**Finding the thickness of a film with (110) faces that gives CdTe (zinc blende) the wanted band gap**

For CdTe (zinc blende), I want to know at which thickness of a film with (110) faces the band gap equals 1.934 eV to within 0.030 eV. I run GPAW with PBE at a series of settings to find out. I can only run calculations at the following settings: 4.7, 7, 9.4 and 11.7 Å.

My first calculation was at 11.7 Å. The result is 1.256 eV.

First run: extreme setting, value too low. Remaining settings lie on one side. Run at 9.4 Å gives 1.393 eV.

The result is still short of the target, so I went further, to 7 Å. The result there is 1.472 eV.

I kept going in the same direction, to 4.7 Å, since the last step was not large enough. This gave 1.942 eV.

That is close enough to the target of 1.934 eV, and the search ends here.